Runs with HSE06 in VASP search for the biaxial strain in the (100) plane that brings the mean nearest-neighbour distance of GaInCuAgSe4 (I-4) to 2.4806 Å, within 0.0008 Å. Runs are possible only at 0, +1, +2 and +3 %.

The first run, at +2 %, gives 2.4913 Å. Current value: too high. It is known that stretching a crystal usually moves its atoms apart. Accordingly, +1 % comes next and gives 2.4858 Å.

Drawing a straight line through the last two results puts the target at about +0.1 %. The run at 0 %, the nearest setting, gives 2.4811 Å. Close enough to 2.4806 Å. The search stops after three runs.